Question: which of the 11 films with (110) faces has an electron affinity of 2.000 eV, within 0.100 eV? I calculate the electron affinity with PBE in Quantum ESPRESSO 7.5, one candidate at a time. For each candidate the band gap is already known from earlier calculations, as follows.

```
candidate       crystal structure              film  band gap (eV)
TlI(110)                rock salt            15.1 Å           2.45
Ba3ZnP2S(110)              P4/mmm             9.9 Å           0.54
CsRbGeF6(110)               F-43m             6.4 Å           5.99
Cs2TlFeF6(110)              Fm-3m             6.6 Å           1.67
PbSnS2(110)                Pmc2_1             8.9 Å           1.31
ZnSe(110)             zinc blende            10.1 Å           1.71
ZnHgO2(110)                  Cmmm             6.1 Å           0.17
Si(110)                      Ia-3  11.8 Å, H-capped           0.16
NbCrO4(110)                I4_1md             9.4 Å           0.80
LaH3(110)                   Fm-3m             5.9 Å           1.07
MgSiN2(110)                 I-42d             9.8 Å           2.57
```

Earlier results for films with (110) faces show that those with a larger band gap mostly have a smaller electron affinity. I use this to choose the next candidate. The first crystal I calculate is Si(110), with an electron affinity of 4.210 eV. Since the value is too high, I pick MgSiN2(110), whose band gap is larger at 2.57 eV. Result: 2.747 eV. Too high. I switch to a larger band gap, choosing CsRbGeF6(110) at 5.99 eV: 2.038 eV. It matches 2.000 eV within the tolerance, so this is the crystal I wanted.